A screen of crystals that contain titanium by band gap

The search covers 12 crystals that contain titanium, looking for a band gap of 3.709 eV with a tolerance of 0.100 eV. Each candidate is calculated separately with PBE in CP2K. Before these calculations, the geometries were relaxed with r2SCAN.

The mean atomic mass of each candidate is already known and listed below.

```
candidate,structure,mean atomic mass (u)
Ba3SrTi2O8,Amm2,51.67
ZrTiGe2O6,Amm2,38.03
TiWC2,P-4m2,63.93
TiWO4,Cmmm,49.28
BaCaTi2O6,Amm2,36.91
KLaTi2O6,Pmm2,36.97
Sr2TiPbO6,Amm2,52.63
TiSiO4,P321,23.32
Zr3TiS2O6,Pm,40.14
Ba4Hf2TiNbO12,I4/mmm,61.95
HfTi3Si4,Pmmm,54.30
TiSnO3,Imma,42.91
```

For crystals that contain titanium, earlier results link a higher mean atomic mass with a smaller band gap in most cases, which indicates where to look next.

The first candidate is TiWO4, with a band gap of 0.000 eV. This is too low, so a crystal with a lower mean atomic mass is next: TiSiO4, with 23.32 u. It gives 3.705 eV. The search therefore ends here, with this crystal as the one sought.